Using PBEsol in VASP, we look for the pressure at which GeSn5C4 (R3m) has a mean nearest-neighbour distance of 2.137 Å, give or take 0.005 Å. Calculations are available only at the following settings: 0, 5, 10, 15 and 20 GPa.

The search begins with a run at 0 GPa, which gives 2.233 Å.

The current value is too high. Since pressure usually brings the atoms closer together, the next setting has to lie on the side that corrects this, which is 5 GPa. It gives 2.202 Å.

Fitting a straight line to the last two runs places the target at about 15.5 GPa. We take 15 GPa, the nearest available setting, which yields 2.157 Å.

From a straight line through the last two points, the target should lie near 19.4 GPa. The nearest setting we can use is 20 GPa, and it gives 2.138 Å.

Since this is close enough to 2.137 Å, within the tolerance, no further runs are needed. The search took four runs in total.